The biaxial strain in the (0001) plane at which CdZnS2 (P3m1) reaches the target volume per atom

This search looks for the biaxial strain in the (0001) plane at which the volume per atom of CdZnS2 (P3m1) equals 22.2 Å³, with a tolerance of 0.1 Å³. The calculations are done with PBE in ABINIT 10.8.3. Only the settings -2.4, -1.2, 0, +1.2 and +2.4 % can be computed.

The search begins at 0 %, which gives 23.0 Å³. The current result is too high, and stretching a crystal usually gives it more volume. This points to -1.2 % as the next setting. The run there gives 22.6 Å³. A linear estimate from the last two results puts the target near -2.4 %. The closest setting available, -2.4 %, gives 22.3 Å³. The search ends here, after three runs. The result is within the tolerance.